Which of 11 crystals that contain selenium has a volume per atom of 24.3 Å³, to within 0.2 Å³? Each candidate is calculated in turn with rVV10 in the unnamed code. For each candidate, the mean atomic mass is known in advance:

```
candidate,structure,mean atomic mass (u)
Ga2Se2S3,C2/m,56.2
ScGaGe2Se5,P3m1,72.8
GeSb2Te2Se2,R-3m,104.2
ZrSeS,Cm,67.4
VFeSe2S2,P-6m2,54.8
Sn2Pb6Te3Se5,Pm,141.1
PtWSe4,P2/m,115.8
Pt2Re2Te7Se,P3m1,144.6
PtTeSe,P-3m1,133.9
GeSe,NiAs type,75.8
Zr2MoSnSe8,P2/m,85.7
```

Candidates are picked using a trend seen in earlier results for crystals that contain selenium, where a higher mean atomic mass mostly goes with a larger volume per atom.

The first calculation, for Pt2Re2Te7Se, gives a volume per atom of 26.5 Å³.

Too high, so PtTeSe is chosen next for its lower mean atomic mass of 133.9 u. Its result is 24.1 Å³.

That matches the target of 24.3 Å³, and the search stops after two runs.